Calculations with PET-OMAD-S in UPET are used to establish the share of Li replaced by Cs that gives LiF (rock salt) a Debye temperature of 168.9 K, to within 10.0 K. Only the settings 0, 25, 75 and 100 % can be used for runs.

Starting at 25 %, the calculation yields 337.2 K.
The value is above the target, and the direction of change is not yet known, so 75 % is tried next. It gives 200.7 K.
The direction is correct, but a larger step is needed. At 100 %, a value of 170.2 K is found.
Agreement with the target within the tolerance is reached, and the search is closed, three runs having been made.

All runs are summarised in the following table, in chronological order.

```
share replaced (%)  elastic Debye temperature (K)
25                                          337.2
75                                          200.7
100                                         170.2
```